Search among crystals that contain hafnium for a given formation energy

Which of 10 crystals that contain hafnium has a formation energy of −0.6606 eV/atom, within 0.1000 eV/atom? Candidates are calculated one at a time with r2SCAN in VASP.

The table lists the mean nearest-neighbour distance for each candidate, taken from earlier calculations.

\begin{tabular}{lrr}
\hline
candidate & structure & mean nearest-neighbour distance (Å) \\
\hline
HfTa2W2C5 & C2/m & 2.177 \\
HfWO5 & Pmc2\_1 & 1.847 \\
HfTiTa4Nb2C8 & P-1 & 2.220 \\
Hf4CN2 & I4/mmm & 2.235 \\
HfNbAlC & P3m1 & 2.389 \\
HfFe2 & cubic Laves & 2.623 \\
HfWSi4 & Amm2 & 2.575 \\
Y4HfGe3O14 & R-3m & 1.988 \\
HfSe2 & Pca2\_1 & 2.637 \\
HfTiSi2Ge2 & F222 & 2.623 \\
\hline
\end{tabular}

In earlier results on crystals that contain hafnium, mean nearest-neighbour distances and formation energies mostly rise together, a larger mean nearest-neighbour distance going with a higher formation energy. The search relies on this. The search starts with HfWO5, whose formation energy comes out as −2.6933 eV/atom. This is too low, so the next candidate has a larger mean nearest-neighbour distance: HfNbAlC, with 2.389 Å. It gives −0.7247 eV/atom. The crystal therefore meets the target −0.6606 eV/atom, which completes the search.